This section identifies which of 13 crystals with the cubic perovskite structure reaches a band gap of 5.34 eV to within 0.20 eV. Each candidate is calculated in turn with HSE06@PBE in GPAW. Structural relaxation had been carried out with r2SCAN before the present calculations.

Below, each candidate is listed with its known mean atomic mass.

<table>
<tr><th>candidate</th><th>mean atomic mass (u)</th></tr>
<tr><td>CsCdF3</td><td>60</td></tr>
<tr><td>NaMgF3</td><td>21</td></tr>
<tr><td>SnPbO3</td><td>75</td></tr>
<tr><td>LaAlO3</td><td>43</td></tr>
<tr><td>CaTlBr3</td><td>97</td></tr>
<tr><td>KPbCl3</td><td>71</td></tr>
<tr><td>CsGeCl3</td><td>62</td></tr>
<tr><td>YAlO3</td><td>33</td></tr>
<tr><td>BaSnO3</td><td>61</td></tr>
<tr><td>TlGeI3</td><td>132</td></tr>
<tr><td>CsSnI3</td><td>126</td></tr>
<tr><td>NaCdCl3</td><td>48</td></tr>
<tr><td>YBO3</td><td>30</td></tr>
</table>

The choice of candidates follows a trend from earlier results for crystals with the cubic perovskite structure: a higher mean atomic mass mostly comes with a smaller band gap.

For SnPbO3, the first candidate, the band gap comes out as 3.08 eV. Being below the target, the result calls for a lower mean atomic mass. The next candidate, LaAlO3 at 43 u, gives 5.16 eV. This matches the target of 5.34 eV, so the search ends with this crystal.